We want a crystal with an ionisation energy of 5.703 eV, give or take 0.050 eV, from a set of 12 films with (10-10) faces. Each candidate gets its own HSE06@PBE calculation in GPAW 26.7.0. Before the calculations, each structure was relaxed with PBE.

From earlier calculations, we already know the band gap of every candidate. The table lists them.

| candidate | crystal structure | film | band gap (eV) |
|---|---|---|---|
| Ga3InN4(10-10) | – | 11 Å, In at the surface | 1.4 |
| CsTlI2(10-10) | P-3m1 | 18.0 Å | 3.6 |
| ZnTe(10-10) | wurtzite | 11.3 Å | 2.4 |
| SiC(10-10) | P6_3mc | 5.4 Å, H-capped | 4.2 |
| Mg6Te2SeS3(10-10) | P31m | 12.8 Å | 3.3 |
| CsCdBr3(10-10) | P6_3/mmc | 20.5 Å | 4.1 |
| AlAs(10-10) | wurtzite | 3.5 Å | 3.1 |
| Ga5InAs3P3(10-10) | P31m | 18.1 Å | 1.6 |
| MgO(10-10) | wurtzite | 5.7 Å | 4.5 |
| Al5GaAs6(10-10) | P31m | 18.2 Å | 1.9 |
| Pb3Te2Se(10-10) | P-3m1 | 3.9 Å | 0.6 |
| Zn4SeS3(10-10) | – | 13 Å, Se at the surface | 2.7 |

For films with (10-10) faces, the band gap and the ionisation energy have mostly risen together in earlier results. So we pick candidates with that in mind. The first candidate is Pb3Te2Se(10-10). Its ionisation energy comes out at 4.529 eV. That is below the target. A crystal with a larger band gap should help, so Zn4SeS3(10-10) (2.7 eV) is next, giving 6.254 eV. By a linear estimate, the target needs a band gap of about 2.0 eV. Among the remaining crystals, Al5GaAs6(10-10) is closest at 1.9 eV. Its result is 5.599 eV. The value falls short, so we pick ZnTe(10-10), with a larger band gap of 2.4 eV. Its result is 5.698 eV. This is the crystal we were looking for, so the search stops here.